This part looks for a crystal among 12 crystals of space group P-4m2 whose band gap is 2.7 eV, with a tolerance of 0.1 eV. Candidates are calculated one after the other with HSEsol, using VASP. The crystal structures used here had been relaxed beforehand with a different method, PBE. Before the search starts, the mean atomic mass of each candidate is known. The values are given below.

```
candidate  mean atomic mass (u)
KLiHfN2                      51
TiGeO4                       31
ZnCdO2                       52
HfTiO4                       48
In2SbAs                     107
K3NaTe2                      66
HfVO4                        49
AlInAs2                      73
HfGeO4                       53
ZrGeO4                       38
Zn2SeS                       60
ScNbO4                       34
```

Among crystals of space group P-4m2, the band gap has mostly been found to decrease as the mean atomic mass becomes higher in earlier results, so this helped decide which candidate to try next.

The first calculation is for ScNbO4 and gives 3.3 eV.

Since the result is above the target, a crystal with a higher mean atomic mass is chosen next. This is HfTiO4, whose mean atomic mass is 48 u, and it gives 3.8 eV.

The result for HfTiO4 does not follow the rule of thumb and lies further from the target. This means that other things besides the mean atomic mass play a part, and the search goes on. Since the result is above the target, a crystal with a higher mean atomic mass is chosen next. This is K3NaTe2, whose mean atomic mass is 66 u, and it gives 2.7 eV.

With 2.7 eV, K3NaTe2 is close enough to 2.7 eV, and the search ends after three runs.